We want the biaxial strain in the (0001) plane at which the mean nearest-neighbour distance of NbN (NiAs type) comes to 2.2210 Å, give or take 0.0008 Å. Calculations with PET-OMat-S in UPET should tell us. The settings available for runs are -1, -0.5, 0, +0.5 and +1 %, and only those.

Our first run is at 0 %. It comes out at 2.2294 Å.
So far the result is too high. We know that stretching a crystal usually moves its atoms apart, so that points to -1 % as the next setting. It gives 2.2212 Å.
That is inside the tolerance, so the search stops here after two runs.